I wanted to find the pressure at which Ir3Ru4 (P3m1) had a lattice parameter c of 30.076 Å, to within 0.020 Å, and ran PET-OMAD-S calculations in UPET to find it. Only the settings 0, 3, 6 and 12 GPa were available for runs, so I could not check anything in between.

At 0 GPa, the first result was 30.145 Å.

With the result too high, I used the fact that pressure usually shortens the lattice parameters to pick the side of the next step. 6 GPa gave 29.985 Å.

A linear estimate from the previous two points gave about 2.6 GPa. I ran the nearest available setting, 3 GPa, which gave 30.063 Å.

That matched the target of 30.076 Å within the tolerance, so I stopped.